The task is to locate the biaxial strain in the (001) plane at which HfTi4C2N3 (Imm2) reaches a mean nearest-neighbour distance of 2.117 Å, with a tolerance of 0.002 Å. Calculations were done with PBE in VASP. Runs are available only at -2, -1, 0, +1 and +2 %.

The first run, at 0 %, gives 2.144 Å.
Current result: too high. It is known that stretching a crystal usually moves its atoms apart. That points to -1 %, which gives 2.131 Å.
The next setting comes from a straight line through the last two runs, which hits the target at roughly -2.1 %. Nearest available is -2 %, with 2.117 Å.
The result meets the target (2.117 Å) within tolerance. Search complete.